Among 8 crystals of space group Cm, we look for one with an effective hole mass of 2.565 mₑ, to within 0.010 mₑ. Candidates are calculated one after another with LDA in GPAW with local orbitals. Before these calculations, the structures were relaxed with r2SCAN+D3(BJ). The table gives the band gap of the candidates, taken from earlier calculations.

```
candidate    band gap (eV)
Be2IBr3               4.70
Al2SeS                1.36
In2SeS                1.01
Ga2SeS                0.93
GaIn3Se3S             0.37
Bi2As4Te8Se           0.35
Sn2SeS3               0.96
Sc4Bi2Te8Se           0.64
```

Within crystals of space group Cm, earlier results show that candidates with a larger band gap mostly have a larger effective hole mass. The next candidate is chosen accordingly.

In2SeS is calculated first and gives 0.329 mₑ. The value is below the target. The next candidate, Be2IBr3, has a larger band gap of 4.70 eV and yields 2.563 mₑ. This crystal meets the target 2.565 mₑ within the tolerance, so it is the one sought. The search ends after two runs.